Which of 14 crystals of two elements has a bulk modulus of 214 GPa, within 8 GPa? We calculate the bulk modulus one candidate at a time with r2SCAN in the unnamed code. The volume per atom of each candidate is known from earlier calculations and is listed in the following table.

```
candidate            volume per atom (Å³)
Be2C (antifluorite)                  6.72
Li2O (antifluorite)                  7.97
Ti3Al (Fm-3m)                       16.58
RuO2 (rutile)                       10.39
SiS2 (Ibam)                         26.53
Li2S (antifluorite)                 15.35
MoGe2 (I4/mmm)                      15.04
MgO (P6_3/mmc)                      10.99
RbAu (CsCl type)                    34.41
MgO (P6_3mc)                        11.86
GaAs (P4/mmm)                       18.63
TiSi2 (Fddd)                        13.97
SrO (P6_3/mmc)                      20.31
MoP (P-6m2)                         14.42
```

Earlier results for crystals of two elements show that those with a larger volume per atom mostly have a lower bulk modulus, and this guided the choice of candidates. For the first candidate, MgO (P6_3/mmc), the calculation gives 137 GPa. This is too low, so a crystal with a smaller volume per atom comes next: Be2C, whose volume per atom is 6.72 Å³. It gives 210 GPa. The search ends with Be2C, whose result of 210 GPa meets the target of 214 GPa, after two runs.